Finding the share of N replaced by P that gives BN (single layer) the wanted mean nearest-neighbour distance

The aim of this search is the share of N replaced by P that brings the mean nearest-neighbour distance of BN (single layer) to 1.6337 Å within 0.0200 Å. All runs use PET-MAD-S 1.6 in UPET 0.3.1. Runs are possible only at 0, 25, 50, 75 and 100 %, so the answer has to come from these settings.

I started at 25 %, which gives 1.5152 Å. The value is too low so far. With only one point the direction is unknown, so next I calculated at 75 % and got 1.6418 Å. This meets the target within the tolerance, so I concluded the search after two runs.